We look for the biaxial strain in the (001) plane at which the mean nearest-neighbour distance of Mg3ZnO4 (Pm-3m) equals 2.074 Å, allowing a tolerance of 0.003 Å. The answer comes from calculations with PBE in VASP. The runs were limited to -3, -2, -1 and 0 %, and any answer has to be chosen from among these settings.

At 0 %, the starting point, the result is 2.136 Å. Because stretching a crystal usually moves its atoms apart, a result that is too high tells us which side to search on. The next run uses -1 % and gives 2.115 Å. The last two results, joined by a straight line, reach the target at about -3.0 %. Taking the nearest available setting, -3 %, gives 2.072 Å. This is within the tolerance, so the search ends here.

The following table gathers the runs from the text above, kept in the order in which they were done.

| strain (%) | mean nearest-neighbour distance (Å) |
|---|---|
| 0 | 2.136 |
| -1 | 2.115 |
| -3 | 2.072 |